Finding a crystal with a chosen density among crystals that contain magnesium

Which of these 12 crystals that contain magnesium has a density of 8.266 g/cm³, to within 0.200 g/cm³? To find out, we calculate the density for one candidate at a time, using r2SCAN+rVV10 in VASP. The table below lists the mean atomic mass of each candidate, which is already known:

| candidate | structure | mean atomic mass (u) |
|---|---|---|
| Mg2Ge | antifluorite | 40.41 |
| MgCdS2 | R3m | 50.21 |
| Lu2MgGa | Heusler | 110.99 |
| Mg2ZnSn3O6 | Pm | 47.18 |
| Lu2MgO4 | I4/mmm | 62.61 |
| La4MgP4O | P-43m | 71.98 |
| MgScNO | P4/mmm | 24.82 |
| MgPd | CsCl type | 65.36 |
| BaMgGa3 | I-4m2 | 74.16 |
| Mg2TiSiO6 | R3 | 22.06 |
| Li2MgSnS4 | Pc | 35.64 |
| MgGe2 | rutile | 56.52 |

When we choose among the candidates, a pattern from earlier results helps. In crystals that contain magnesium, those with a higher mean atomic mass mostly also have a higher density. To begin, we calculate BaMgGa3 and obtain a density of 5.281 g/cm³. Too low, so next comes Lu2MgGa with a higher mean atomic mass of 110.99 u, giving 8.276 g/cm³. Because this result is within the tolerance, this crystal is the one we were looking for.